### Search over share of Nb replaced by Ta for a prescribed lattice parameter a of NbCrN2 (P3m1)

We sought the share of Nb replaced by Ta at which the lattice parameter a of NbCrN2 (P3m1) reaches 3.1845 Å, within 0.0006 Å, using PET-OMat-S calculations in UPET. Runs are available at 0, 33.3, 66.7 and 100 % and at no other settings.

The initial setting of 66.7 % results in 3.1862 Å. This is too high, and since a single run does not indicate which direction to take, a second run was performed at 33.3 %. It gives 3.1890 Å.

A linear estimate based on the last two points places the target near 87 %. We therefore ran at 100 %, the closest setting available, and obtained 3.1845 Å. With the target of 3.1845 Å now matched within the tolerance, the search ends after three runs.